## Pressure as a handle on the minimum optical phonon frequency of Si6GeSn (P-42m)

What we want is the pressure at which Si6GeSn (P-42m) has a minimum optical phonon frequency of 59.71 cm⁻¹, give or take 0.40 cm⁻¹. To find it, we run GFN1-xTB calculations in tblite 0.8.0. The runs available to us cover 0, 0.5, 1, 1.5 and 2 GPa, and nothing in between.

Our first run is at 1.5 GPa, and it returns 55.49 cm⁻¹.

Lower than we want. A single run can't show the direction, so we take 0.5 GPa next and get 59.76 cm⁻¹.

That is within the tolerance, so we stop.